### Picking a crystal by its minimum optical phonon frequency from crystals with the half-Heusler structure

The question is which of 10 crystals with the half-Heusler structure has a minimum optical phonon frequency of 187.18 cm⁻¹, to within 2.00 cm⁻¹. To answer it, we calculate the minimum optical phonon frequency candidate by candidate, using PET-OMat-S in UPET.

From earlier calculations we already know the mean nearest-neighbour distance of each candidate. Here they are:

| candidate | mean nearest-neighbour distance (Å) |
|---|---|
| HfAlPd | 2.68 |
| MnPtAs | 2.60 |
| MnPtSb | 2.70 |
| MnPtP | 2.53 |
| NiSiAs | 2.46 |
| RuWSi | 2.52 |
| HfTiSi | 2.72 |
| TaAlPt | 2.63 |
| PtMoSi | 2.57 |
| YPtSn | 2.88 |

Earlier results for crystals with the half-Heusler structure show that those with a larger mean nearest-neighbour distance mostly have a lower minimum optical phonon frequency. We use this to guide our choice.

We begin with TaAlPt, and the result is 179.68 cm⁻¹. Since the result is too low, the next candidate should have a smaller mean nearest-neighbour distance. We take MnPtAs (2.60 Å) and get 155.77 cm⁻¹. MnPtAs moved us away from the target, which the rule of thumb did not predict. This shows that the mean nearest-neighbour distance is only part of the story. We continue the search. We are below the target, which points to a smaller mean nearest-neighbour distance. The next candidate is RuWSi, with a mean nearest-neighbour distance of 2.52 Å, and it gives 211.97 cm⁻¹. A straight line through the last two results puts the target at a mean nearest-neighbour distance of about 2.56 Å. Of the crystals left, PtMoSi comes nearest, with 2.57 Å, and it gives 187.70 cm⁻¹. This is the one we were after, with the target of 187.18 cm⁻¹ met, and the search ends after four runs.